**Finding the biaxial strain in the (010) plane that gives TiSi (Cmmm) the wanted minimum optical phonon frequency**

Task: find the biaxial strain in the (010) plane at which the minimum optical phonon frequency of TiSi (Cmmm) reaches 163.1 cm⁻¹, within 2.0 cm⁻¹. We answer this with PBEsol calculations in VASP 6.6.1. You can run the calculation at -1.6, -0.8, 0, +0.8 and +1.6 %, but at no other setting.

The search starts at 0 %, with a result of 151.9 cm⁻¹. This falls short of the target. One point is not enough to choose a direction. At -0.8 % we get 144.9 cm⁻¹. A linear estimate from the last two runs gives about +1.28 %. The nearest setting available is +1.6 %. There we get 168.8 cm⁻¹. From the last two runs, a straight line points to about +1.03 %. We use +0.8 %, the nearest available setting. The result is 158.3 cm⁻¹. We stop here. The target of 163.1 cm⁻¹ lies between the values from +0.8 % and +1.6 %, and no setting lies between them. Both values are outside the tolerance. +0.8 % comes closest with 158.3 cm⁻¹. Interpolation gives an estimate of about +1.17 %.